Here we search for the biaxial strain in its plane that gives WMoO6 (single layer) a film height of 6.497 Å, within 0.010 Å. Each run is a calculation with r2SCAN in VASP. We can only run the calculations at the following settings: -2, -1, 0, +1 and +2 %. Values in between are not available.

The calculation at 0 % comes first and gives 6.347 Å. This value is below the target. With only one run, we cannot yet tell which direction helps, so we try +1 % next and get 6.280 Å. A linear estimate based on the last two runs points to about -2.2 %. At -2 %, the nearest available setting, the result is 6.496 Å. This result is within the tolerance, and we are done after three runs.